Si6GeSn (P-42m): solving for the strain along [110] under uniaxial stress at a given volume per atom

Target: a volume per atom of 22.68 Å³ for Si6GeSn (P-42m), give or take 0.02 Å³. The setting to find is the strain along [110] under uniaxial stress. Calculations are done with PW91 in Quantum ESPRESSO. The available settings are 0, +0.75, +1.5 and +2.25 %. There are no runs at any other setting.

We start at +1.5 %. That gives 22.72 Å³.

Current value: too high. The physics says that stretching a crystal usually gives it more volume, so the next setting is +0.75 %, and it yields 22.62 Å³.

The results for +0.75 % and +1.5 %, two neighbouring settings, lie on either side of 22.68 Å³. Neither is within the tolerance. Closest is +1.5 %, at 22.72 Å³. Joining the two results with a straight line, the target is reached at about +1.20 %.